A target band gap among crystals of space group R3m that contain tellurium

We search 10 crystals of space group R3m that contain tellurium for a band gap of 0.89 eV, within 0.04 eV, calculating one candidate after another with PBEsol in VASP. Here is the volume per atom of each candidate, as found in earlier calculations.

| candidate | volume per atom (Å³) |
|---|---|
| Co3Sn2TeSe | 16.930 |
| Cd2SnPb2Te5 | 30.285 |
| Cd5Hg2TeS6 | 26.222 |
| CrAgTe2 | 24.977 |
| NbAu3Te3Se | 28.870 |
| Mg5Te4S | 31.014 |
| Li2Sc2TeSe3 | 27.195 |
| BeCd4Te5 | 31.769 |
| SnPb3Te2Se2 | 30.258 |
| AlCuTe2 | 26.998 |

For crystals of space group R3m that contain tellurium, earlier results point to a pattern: when the volume per atom is larger, the band gap is mostly larger as well. We choose candidates with that in mind. First up is AlCuTe2, which gives 0.00 eV. Since that is too low, we choose BeCd4Te5, with a larger volume per atom of 31.769 Å³, and obtain 0.88 eV. The search stops with this crystal, since it is the one we were looking for.